## Share of Hf replaced by Zr and the density of HfPbO3 (P4mm)

For HfPbO3 (P4mm), the question was at which share of Hf replaced by Zr its density would equal 8.93 g/cm³, within 0.10 g/cm³. It was answered with SevenNet-0 calculations run in SevenNet 0.13.0. The calculations could be set up only at the following settings: 0, 25, 50, 75 and 100 %.

A first run was made at 100 %, giving 7.56 g/cm³.

Because the first run had already used an extreme setting and its value was too low, the search could only move in one direction. The next run used 75 %, which gave 8.12 g/cm³.

The straight line through the two latest points met the target at about 39 %. At 50 %, the nearest available setting, the result was 8.70 g/cm³.

The direction was right, but the target was not yet reached, so 25 % came next and gave 9.30 g/cm³.

No setting met the target. The target of 8.93 g/cm³ lay between the results for the neighbouring settings 25 % and 50 %, but neither result was within the tolerance. The closest was 50 %, with 8.70 g/cm³. A straight line between the two results reaches the target at about 40 %.